I have 10 crystals of space group P6_3/m to choose from and want one with a density of 7.615 g/cm³, within 0.100 g/cm³. The density is calculated with PBE in VASP, candidate by candidate.

I do not need to calculate the mean atomic mass. It is known for all candidates and listed here.

```
candidate   mean atomic mass (u)
TlMo3Te3                   125.0
DyH3O3                      30.5
Cs2TiGe3O9                  45.0
Sc2P3H3O9                   19.4
CeH3O3                      27.3
GdCl3                       65.9
Sb3S4                       70.5
SiAs2O7                     29.0
Li2CO3                      12.3
LaCl3                       61.3
```

Earlier results for crystals of space group P6_3/m show that those with a higher mean atomic mass mostly have a higher density. I use this to guide my choice. First I calculate Cs2TiGe3O9, which gives 4.586 g/cm³. The value falls short of the target, so I move to TlMo3Te3, whose mean atomic mass of 125.0 u is higher. The calculation gives 7.665 g/cm³. The search ends with TlMo3Te3, whose value of 7.665 g/cm³ meets the target of 7.615 g/cm³.